Runs with PBE in VASP are made on 11 crystals of space group P1, one candidate at a time, to find one with a volume per atom of 12.32 Å³ to within 0.80 Å³. Below, for each candidate, is its mean atomic mass, which is known beforehand.

\begin{tabular}{lr}
\hline
candidate & mean atomic mass (u) \\
\hline
As & 74.92 \\
Cd3TeSe2 & 103.80 \\
Cd2S & 85.63 \\
SnPb3S4 & 108.57 \\
Pb4TeSe3 & 149.16 \\
Zn3CdTe4 & 102.37 \\
Mg2CdTe3 & 90.64 \\
Si9N8O6 & 20.04 \\
Ru3B2 & 64.97 \\
Ga2In3B3N8 & 39.27 \\
Ni8Si7 & 44.41 \\
\hline
\end{tabular}

Among crystals of space group P1, a higher mean atomic mass has mostly gone with a larger volume per atom in earlier results. The search uses this as a guide.

1. The calculation for Zn3CdTe4, the first candidate, gives 31.20 Å³.
2. Above target, hence a candidate with a lower mean atomic mass: Ga2In3B3N8, with 39.27 u, giving 11.46 Å³.
3. A straight line through the last two results puts the target at a mean atomic mass of about 42.02 u. Of those left, Ni8Si7 (44.41 u) is nearest, and it gives 11.97 Å³.

That matches the target of 12.32 Å³. Search closed after three runs.